### Worked example: finding the biaxial strain in the (001) plane at which AlAs (zinc blende) reaches a chosen density

In this exercise we ask at which biaxial strain in the (001) plane the density of AlAs (zinc blende) reaches 3.690 g/cm³, within 0.010 g/cm³. We answer it with r2SCAN calculations in GPAW. Keep in mind that results can be obtained for -4.5, -3, -1.5 and 0 % only, so those are the settings we can check.

Run one is at -1.5 % and yields 3.748 g/cm³.
The value so far is too high. Since stretching a crystal usually lowers its density, the next setting should be 0 %. It gives 3.688 g/cm³.
This meets the target of 3.690 g/cm³ within the tolerance, which took two runs in all.